Biaxial strain in the (0001) plane and the maximum zone-centre phonon frequency without LO shift of SnS2 (P6_3mc)

This section records a search for the biaxial strain in the (0001) plane at which the maximum zone-centre phonon frequency without LO shift of SnS2 (P6_3mc) equals 360 cm⁻¹ to within 1 cm⁻¹. All runs used r2SCAN+D3(BJ) in VASP 6.6.1. The answer has to come from runs at -1, 0, +1 and +2 %, as I cannot run at any other setting.

My first run was at 0 %, and the result is 364 cm⁻¹. That is too high, and one run does not show which way to go, so I made a second run at -1 %. It gives 372 cm⁻¹. The last step went the wrong way, so I ran +1 %, on the other side. It gives 357 cm⁻¹. Neither 0 % nor +1 % gives a result within the tolerance, although 360 cm⁻¹ lies between the two, and no setting lies between them. I report +1 % as the closest, at 357 cm⁻¹. A straight line through both results meets 360 cm⁻¹ at about +0.6 %.

All runs are collected in the following table in the order in which they were carried out.

| strain (%) | max. phonon at Γ, no LO shift (cm⁻¹) |
|---|---|
| 0 | 364 |
| -1 | 372 |
| 1 | 357 |